Search over share of Al replaced by In for a target estimated Vickers hardness of Al6SbAs3P2 (Cm)

The share of Al replaced by In is sought at which the estimated Vickers hardness of Al6SbAs3P2 (Cm) comes to 4.9 GPa, to within 0.2 GPa. Runs use PET-MAD-S 1.6 with UPET. Calculations are available only at 16.7, 66.7, 83.3 and 100 %.

A first calculation at 100 % yields 3.9 GPa. Because the first run, at the end of the range, gave too low a value, all remaining candidates lie on one side. The next is 83.3 %, with a result of 4.2 GPa. The last two results, joined by a straight line, point to about 44 %. At 66.7 %, the nearest setting, the result is 4.5 GPa. The change was in the right direction but too small. A run further on, at 16.7 %, gives 5.5 GPa. The target of 4.9 GPa lies between the results for 16.7 % and 66.7 %, which are neighbouring settings, but neither result is within the tolerance. The closest is 66.7 %, with 4.5 GPa. A straight line between the two results reaches the target at about 47 %.